This part records a search among 9 crystals of space group R3m for a maximum zone-centre phonon frequency without LO shift of 1244.25 cm⁻¹, within 20.00 cm⁻¹. Each candidate was calculated on its own with PBE in the unnamed plane-wave code.

From earlier calculations I already have the mean nearest-neighbour distance of every candidate. They are listed here:

```
candidate    mean nearest-neighbour distance (Å)
KBrO3                                       1.92
Al2In2Sb3As                                 2.67
InB3Sb4                                     2.37
AlInO3                                      1.96
CsKPtBr3Cl3                                 2.68
NaZrS2                                      2.68
In3B2N5                                     1.81
GaIn4Sb5                                    2.82
ZnCdTe2                                     2.73
```

Among crystals of space group R3m, the earlier calculations mostly pair a larger mean nearest-neighbour distance with a lower maximum zone-centre phonon frequency without LO shift. I applied this rule only to crystals of space group R3m when choosing the next candidate. First I calculated GaIn4Sb5 and got 192.75 cm⁻¹. To bring the value up, I turned to a crystal with a smaller mean nearest-neighbour distance. That was KBrO3, at 1.92 Å, which gave 764.15 cm⁻¹. Too low. I picked In3B2N5 next, with a smaller mean nearest-neighbour distance of 1.81 Å, and obtained 1232.13 cm⁻¹. Since this result is within the tolerance, I stopped here. This is the crystal the search was for.